Calculations with r2SCAN in the unnamed plane-wave code are used, one candidate at a time, to find which of 14 crystals of space group P3m1 has a mean nearest-neighbour distance of 1.92 Å to within 0.03 Å. Listed below is the mean atomic mass of each candidate, which is already known.

\begin{tabular}{lr}
\hline
candidate & mean atomic mass (u) \\
\hline
CdHgTeSe & 129.89 \\
CdSnTeSe & 109.42 \\
Mg2CdHgTe4 & 109.00 \\
InAgAuSb & 135.35 \\
Zr3Al2MoN2 & 56.45 \\
Ti2CuAg & 66.79 \\
LaY & 113.91 \\
Zn3HgTe2Se2 & 101.23 \\
HfTaV4N6 & 53.94 \\
Al5GaSb6 & 77.93 \\
GaAs2N3 & 43.60 \\
Ga4AsN3 & 49.48 \\
TaWSi2C4 & 58.63 \\
ZnCuS2 & 48.26 \\
\hline
\end{tabular}

For crystals of space group P3m1, earlier results indicate that a higher mean atomic mass usually comes with a larger mean nearest-neighbour distance. The search uses this as a guide.

1. With Ga4AsN3 as the first candidate, the result is 2.01 Å.
2. With the value too high, GaAs2N3 follows, having a lower mean atomic mass of 43.60 u. It gives 1.93 Å.

Since the result is close enough to the target of 1.92 Å, this is the crystal sought, found after two runs.